### A search for lattice parameter a among crystals of space group P-4m2

Which of 12 crystals of space group P-4m2 has a lattice parameter a of 3.534 Å, within 0.030 Å? The lattice parameter a is calculated with WC in GPAW 26.7.0, one candidate at a time.

The mean atomic mass of each candidate is already known and is listed below.

```
candidate    mean atomic mass (u)
In3AgAs2Se2                    95
Ga2AsP                         61
HfSn3O8                        55
Zn2SeS                         60
Al3GaSb2As2                    68
CdSnSe2                        97
Al2Ga3InN6                     38
Ge3Pb                         106
Al2AsP                         40
Cd2SeS                         84
Hg2SeS                        128
LuTaO4                         70
```

For crystals of space group P-4m2, earlier data suggest the mean atomic mass and the lattice parameter a mostly rise together: a higher mean atomic mass usually means a larger lattice parameter a. This steers the search.

For the first candidate, Ga2AsP, the calculated lattice parameter a is 3.949 Å.

Too high, so the next pick has a lower mean atomic mass. That is Al2Ga3InN6, at 38 u, and it comes out at 3.229 Å.

A straight line through the last two results puts the target at a mean atomic mass of about 48 u. Of the crystals left, HfSn3O8 comes nearest, at 55 u, and gives 3.559 Å.

That matches 3.534 Å closely enough, so this crystal is the one.